**Finding the strain along [0001] under uniaxial stress that gives ZnBeS2 (P3m1) the right phonon-limited hole mobility at 300 K along the stress**

Calculations with PBEsol in Quantum ESPRESSO are used to track down the strain along [0001] under uniaxial stress at which the phonon-limited hole mobility at 300 K along the stress of ZnBeS2 (P3m1) comes to 38.2 cm²/(V s), allowing a margin of 0.4 cm²/(V s). For the mobility, the bands were fitted to HSE06 in VASP, and the electron–phonon couplings come from a GGA in Quantum ESPRESSO. Runs are available at -2, -1, 0, +1 and +2 % and at no other settings.

A first calculation at 0 % yields 36.7 cm²/(V s). The result lies below the target. To find out which way to go, a second run is made at -1 %, and it gives 38.4 cm²/(V s). With that, the target of 38.2 cm²/(V s) is met within the tolerance, and two runs turned out to be enough. Judging by interpolation between the runs, exactly 38.2 cm²/(V s) lies at around -0.88 %.